## Finding a crystal with a given band gap among crystals that contain phosphorus

We had 10 crystals that contain phosphorus and wanted one with a band gap of 0.874 eV, give or take 0.080 eV. Each candidate took its own HSE06 calculation in PySCF 2.15.1, one after the other. The geometries came from an earlier relaxation with PBEsol.

What we knew going in was the mean atomic mass of each candidate, shown below.

\begin{tabular}{lr}
\hline
candidate & mean atomic mass (u) \\
\hline
In3As2P (P3m1) & 88 \\
Al2In2Bi3P (Pmm2) & 118 \\
Ga4Sb2AsP (P3m1) & 79 \\
Al2SbP (P3m1) & 52 \\
Al4As3P (P-4m2) & 45 \\
Ga4As3P (Amm2) & 67 \\
In4As3P (P-43m) & 89 \\
Al2In2As3P (Pmm2) & 67 \\
Ga3AsP2 (P3m1) & 58 \\
Al3AsP2 (P3m1) & 36 \\
\hline
\end{tabular}

Earlier work on crystals that contain phosphorus had shown that a higher mean atomic mass mostly meant a smaller band gap, so we chose accordingly.

We started with Al2In2Bi3P, which gave 0.000 eV. The value was too low. Next came In4As3P, a crystal with a lower mean atomic mass (89 u), and it gave 0.471 eV. To bring the value up, the next pick had a lower mean atomic mass. It was Ga4Sb2AsP, whose mean atomic mass was 79 u, and the result was 0.000 eV. Ga4Sb2AsP broke the rule of thumb and moved away from the target, so more than mean atomic mass was at play. The search went on. With the result below the target, we chose Al2SbP, which had a lower mean atomic mass at 52 u, and got 0.838 eV. That matched the target of 0.874 eV, and the search ended after four runs.